The target is a volume per atom of 9.23 Å³ for Al2O3 (R3m), within 0.02 Å³, and the setting to find is the biaxial strain in the (0001) plane. The runs used r2SCAN in VASP. The setup allows runs at -0.75, 0, +0.75 and +1.5 % and at no other settings.

Run one, at 0 %: 9.01 Å³. The value so far is too low. Since stretching a crystal usually gives it more volume, the next run was +0.75 %, which gave 9.12 Å³.

A straight line through the last two runs reaches the target at about +1.50 %. The nearest available setting is +1.5 %, which gives 9.22 Å³. That is within the tolerance of the target, so the search ends here.

For reference, the full list of runs, oldest first:

| strain (%) | volume per atom (Å³) |
|---|---|
| 0 | 9.01 |
| 0.75 | 9.12 |
| 1.5 | 9.22 |